Here the goal is a Young's modulus of 62 GPa, to within 2 GPa, among 9 crystals that contain tellurium. I did the calculations one by one with PBE in VASP. The table below lists the volume per atom of every candidate, as known from earlier calculations.

| candidate | volume per atom (Å³) |
|---|---|
| RbKLa2Te4 (C2/m) | 40.76 |
| InTe (Pnnm) | 33.63 |
| MgZnCd2Te4 (I-4) | 34.00 |
| Mg3Zn2CdTe6 (P3m1) | 33.10 |
| InCuTe2 (P3m1) | 31.28 |
| Zn5TeSe3S (Imm2) | 24.00 |
| Mg2TeSe (P4/nmm) | 23.90 |
| Ge4Te3S (R3m) | 26.90 |
| KNa3Te2 (P-4m2) | 36.31 |

I chose the next candidate using a trend from earlier results: for crystals that contain tellurium, a larger volume per atom mostly means a lower Young's modulus.

1. The first candidate is InTe, and its Young's modulus comes out as 30 GPa.
2. That is too low. The next candidate has a smaller volume per atom. It is Zn5TeSe3S, at 24.00 Å³, and it gives 69 GPa.
3. A linear estimate from the last two results gives a volume per atom of roughly 25.73 Å³, so I went with Ge4Te3S (26.90 Å³), the closest left, and got 51 GPa.

I'm wrapping this up after three runs without finding a suitable crystal. The results and the search rule both put the volume per atom I need between 24.00 Å³ and 26.90 Å³, with 62 GPa as the goal. Of the remaining candidates, none lies in that interval. The best I have is Zn5TeSe3S, which came out at 69 GPa.